To identify which of 10 crystals of space group R3m has a Debye temperature of 224 K within 10 K, we calculate the candidates one at a time with MACE-MPA-0 in MACE.

For every candidate, the mean atomic mass is already known and appears in the following table.

| candidate | mean atomic mass (u) |
|---|---|
| Ga5As4P | 67.9 |
| Cd7Se2S5 | 78.9 |
| Al5P4N | 27.3 |
| Al5B2As5P2 | 42.4 |
| Co2NiCu | 60.0 |
| Si5Ge9 | 56.7 |
| GaBAsP | 46.6 |
| CaMgPt3O8 | 59.8 |
| LuTlSeS | 122.6 |
| Si2Ge5Sn3 | 77.5 |

Earlier results for crystals of space group R3m show that those with a higher mean atomic mass mostly have a lower Debye temperature, and this trend guides the choice among the candidates.

We start with Al5B2As5P2, whose Debye temperature comes out at 386 K. To bring the value down, we select Cd7Se2S5, whose mean atomic mass of 78.9 u is higher, and obtain 189 K. A linear estimate from the last two points suggests a mean atomic mass near 72.4 u. The closest remaining candidate is Ga5As4P, at 67.9 u, giving 318 K. The straight line through the last two results meets the target at a mean atomic mass of about 75.9 u, so Si2Ge5Sn3, with 77.5 u, comes next. It gives 257 K. Search terminated without result. From the results so far and the search rule, the sought crystal should have a mean atomic mass between 77.5 u and 78.9 u. None of the untried candidates falls in this interval. Closest value obtained: 257 K, for Si2Ge5Sn3.